Finding the strain along a shortest lattice vector under uniaxial stress that gives GaS (single layer) a chosen band gap

For GaS (single layer), the aim is a band gap of 2.474 eV, within 0.020 eV. The strain along a shortest lattice vector under uniaxial stress is varied, and each setting is calculated with PW91 in FLEUR MaX-R8.1. All calculations start from structures that had been relaxed with PBEsol. Runs can be carried out at -1.6, -0.8, 0, +0.8 and +1.6 %, and at no other setting.

At 0 %, the first calculation gives 2.593 eV.

The result lies above the target. A single run gives no direction, so the next run is at −0.8 %. This yields 2.658 eV.

A straight line through the last two runs reaches the target at about +1.46 %. The nearest available setting is +1.6 %, which gives 2.436 eV.

With the target between the values at 0 % and +1.6 %, the search moves to +0.8 %. This run gives 2.516 eV.

No available setting meets the target of 2.474 eV. The results for +0.8 % and +1.6 % lie on either side of it. +1.6 % comes closest, at 2.436 eV. Linear interpolation places the target near +1.22 %.

All runs discussed so far are collected in the following table, in the order of their execution.

```
strain (%)  band gap (eV)
0                   2.593
−0.8                2.658
1.6                 2.436
0.8                 2.516
```